Screening of crystals of three elements by minimum optical phonon frequency

The question addressed was which of 11 crystals of three elements would have a minimum optical phonon frequency of 87.62 cm⁻¹ with a tolerance of 4.00 cm⁻¹. Calculations with PET-OMat-S in UPET 0.3.1 were performed on one candidate at a time.

The following table records the bulk modulus of the candidates, taken from calculations made earlier.

| candidate | structure | bulk modulus (GPa) |
|---|---|---|
| Cd2AsCl | P3m1 | 23.86 |
| HgSnN2 | P3m1 | 97.50 |
| CeHfN2 | P4/mmm | 195.51 |
| ZnCoSn8 | C222 | 48.11 |
| Mn2CoIr | C2/m | 123.51 |
| TiCo2Sn | Heusler | 156.30 |
| Fe5SnB2 | I4/mcm | 151.34 |
| In4NiPd | P4/mmm | 73.11 |
| Pd4SiGe3 | Pm | 126.60 |
| Co2CuAg | P3m1 | 141.38 |
| LaCd2Ge2 | P-3m1 | 55.50 |

Among crystals of three elements, a higher bulk modulus had been found mostly to go with a higher minimum optical phonon frequency in earlier results. The search made use of this trend.

The search began with LaCd2Ge2, which gave a minimum optical phonon frequency of 56.39 cm⁻¹. To raise the result, a candidate with a higher bulk modulus was selected, namely In4NiPd (73.11 GPa). It gave 77.30 cm⁻¹. By a linear estimate from the two latest results, the target corresponds to a bulk modulus of about 81.80 GPa. The closest remaining candidate, HgSnN2 at 97.50 GPa, yielded 48.28 cm⁻¹. The result for HgSnN2 moved away from the target, contrary to the rule of thumb, which showed that the bulk modulus was not the only factor. To raise the result, a candidate with a higher bulk modulus was selected, namely Fe5SnB2 (151.34 GPa). It gave 88.74 cm⁻¹. The value agreed with the target of 87.62 cm⁻¹, so this crystal was taken as the one sought.